Here the search runs over 13 crystals of three elements: the aim is a mean nearest-neighbour distance of 2.318 Å, within 0.050 Å, and each candidate is calculated on its own with PET-OMAD-S in UPET.

The mean atomic mass of each candidate is already known, and is listed below.

```
candidate          mean atomic mass (u)
Pb4TeS3 (P1)                      131.6
Li2AgSn (Heusler)                  60.1
Cd2SeS (Pmn2_1)                    84.0
K2TiCl6 (Fm-3m)                    37.6
AlB5N6 (P31m)                      13.8
ZnCN2 (I-42d)                      26.4
Ti2SiO6 (C2)                       24.4
HfPtSi2 (Pmn2_1)                  107.4
Mo2SbAs (P-6m2)                    97.1
LaLuS3 (Pnma)                      82.0
Cu2AgPt (Pmm2)                    107.5
Zn5Se2S3 (R3m)                     58.1
LiTlSe2 (I-42d)                    92.3
```

The choice is guided by what earlier results show for crystals of three elements: those with a higher mean atomic mass mostly also have a larger mean nearest-neighbour distance.

First up is LaLuS3: its mean nearest-neighbour distance comes out at 2.671 Å. Since the value is above the target, a crystal with a lower mean atomic mass comes next. Zn5Se2S3, whose mean atomic mass is 58.1 u, yields 2.340 Å. This crystal is the one the search set out to find.